### Selecting among crystals of three elements by effective hole mass

The aim is to identify one of 11 crystals of three elements with an effective hole mass of 5.670 mₑ, accurate to 0.100 mₑ, and optB86b-vdW calculations in VASP are carried out candidate by candidate. The crystal structures used here had previously been relaxed with PBEsol.

The band gap of each candidate is known from earlier calculations and is listed in the following table.

```json
[
  {"candidate": "In4Se3S (Pm)", "band gap (eV)": 0.40},
  {"candidate": "CsGeI3 (R3m)", "band gap (eV)": 0.77},
  {"candidate": "Tl3Br2Cl (P-6m2)", "band gap (eV)": 1.82},
  {"candidate": "VGaC2 (R3m)", "band gap (eV)": 0.52},
  {"candidate": "Zn2GeO3 (P3m1)", "band gap (eV)": 0.47},
  {"candidate": "Mg2GeO4 (P-3m1)", "band gap (eV)": 3.53},
  {"candidate": "ScInO3 (C2/m)", "band gap (eV)": 2.97},
  {"candidate": "Al3AsP2 (Cm)", "band gap (eV)": 1.46},
  {"candidate": "Al2BP3 (I-4m2)", "band gap (eV)": 0.85},
  {"candidate": "AlInO3 (R-3c)", "band gap (eV)": 2.25},
  {"candidate": "InAlN2 (R3m)", "band gap (eV)": 0.89}
]
```

Earlier results for crystals of three elements point to a common trend: where the band gap is larger, the effective hole mass is mostly larger as well. This relation guided the choice of candidates. Calculated first, Tl3Br2Cl has an effective hole mass of 0.349 mₑ. Too low a result leads next to Mg2GeO4, whose band gap of 3.53 eV is larger, and the calculation gives 5.715 mₑ. This value matches the target of 5.670 mₑ within the tolerance, so this crystal is the one sought.